Which strain along [111] under uniaxial stress brings the band gap of K2SiF6 (Fm-3m) to 9.661 eV? We accept results within 0.006 eV. Each run is done with VASP 6.6.1 at the HSEsol level. Before these calculations, all structures had been relaxed with PBEsol. Runs are only possible at -1.5, 0, +1.5 and +3 %.

The first run, at 0 %, gives 9.746 eV. Too high so far. We do not yet know which way to move, so we test +1.5 %. This gives 9.706 eV.

The last two runs suggest, by a straight line, a setting of about +3.2 %. The closest we can use is +3 %. It gives 9.659 eV. That is within the tolerance of the target. The search ends here.